The aim is to find the share of Rh replaced by Al that gives ScRh3 (Cu3Au type) a Poisson's ratio of 0.199, to within 0.005. Runs with PET-OMAD-S in UPET 0.3.1 settle the question. Runs are available only at the following settings: 0, 33.3, 83.3 and 100 %.

The first run, at 33.3 %, gives 0.298. Since the result lies above the target and one run says nothing about the trend, a second run is made at 83.3 %. It yields 0.223. A linear estimate based on the last two runs suggests 99 %. Since 100 % is the nearest setting available, that is where the next run goes. It gives 0.200. This is close enough to 0.199, so no further runs are needed.